Our goal is a crystal with an elastic constant C33 of 69 GPa, within 3 GPa, chosen from 11 crystals that contain mercury. The calculations use PBE in VASP, and we run them for one candidate at a time.

Before we begin, it helps to look at the volume per atom of each candidate. The values come from earlier calculations and are shown below.

```
candidate	structure	volume per atom (Å³)
Zn3HgS4	P3m1	21.8
HgSe	wurtzite	30.9
Zn2Hg2SeS3	P3m1	24.3
Be2Hg2SeS3	P3m1	21.0
HgSiSbN	P3m1	22.3
HgTe	wurtzite	36.9
MgHgS2	P3m1	25.0
Cd2Hg2SeS3	P3m1	27.5
Zn2CdHg3S6	P3m1	24.5
Ba2ZnHgO4	P4/mmm	19.3
Hg4Te3Se	P3m1	35.4
```

Earlier calculations on crystals that contain mercury show a trend that guides our choice: crystals of this kind with a larger volume per atom mostly have a lower elastic constant C33.

The first candidate is Hg4Te3Se. Its elastic constant C33 comes out as 64 GPa. Too low. So the next pick has a smaller volume per atom. HgSe, with 30.9 Å³, gives 71 GPa. The result for HgSe, 71 GPa, meets the target of 69 GPa. The search is finished after two runs.